The aim is to find the pressure that brings the lattice parameter c of HfSnPb2O6 (P4/mmm) to 8.054 Å, within 0.006 Å. This is done by a sequence of calculations with LDA in SIESTA 5.4.2. The settings open to calculation are restricted to 0, 2.5, 5 and 10 GPa.

At 0 GPa, the first run yields 8.091 Å. Because the current result is too high and pressure usually shortens the lattice parameters, the search proceeds to 2.5 GPa. The value found there is 8.055 Å. Since this falls within the tolerance, the search is complete, two runs having been made.